The question was which of 12 crystals of 5 elements has a band gap of 0.79 eV, within 0.10 eV. The band gap was calculated with optB88-vdW in SIESTA 5.4.2, for one candidate at a time.

Earlier calculations have already provided the formation energy of every candidate. These values are listed here:

```
candidate	formation energy (eV/atom)
SrLiZrNbO6 (F-43m)	-3.22
Na2HgSnSe3S (Cm)	-0.74
Li2HgSnSe3S (Cm)	-0.81
CaGeSnPb5O2 (Amm2)	-0.67
H3C4S2NO (P-1)	-0.27
CsRbY2Cd2N4 (P222)	-0.57
BaNaZrTaO6 (F-43m)	-3.33
BaSrZrHfO6 (Pmmm)	-3.76
LiTaNbAgO6 (C2)	-2.54
Mg4SiGe2SnN8 (P1)	-0.94
NaLiTaNbO6 (C2)	-2.85
H3Se2C4NO (P-1)	-0.11
```

The candidates were chosen with the help of earlier results for crystals of 5 elements, in which a higher formation energy mostly goes together with a smaller band gap.

First, CsRbY2Cd2N4 was calculated, with a result of 0.34 eV. Too low, so the search moved to a lower formation energy, choosing Li2HgSnSe3S at -0.81 eV/atom. It gave 0.84 eV. The tolerance is met, so this is the crystal that was being looked for.